For ZrHfTiSiO8 (I-4m2), the biaxial strain in the (110) plane was sought at which the band gap equalled 5.76 eV to within 0.01 eV. The band gap was calculated with G0W0@PBE using VASP 6.6.1. The atomic positions and cell shapes were taken from an earlier relaxation with PBE. Runs were possible only at the following settings: -1, 0, +1 and +2 %.

A first calculation was carried out at 0 % and gave 5.85 eV. This was higher than the target. A single result did not show in which direction to move, so the calculation was repeated at +2 %, which gave 5.67 eV.

A linear estimate from the last two runs placed the target near +1.0 %. The run was made at the closest available setting, +1 %, and gave 5.76 eV. This value satisfied the tolerance set for the target, and the search finished after three runs in total.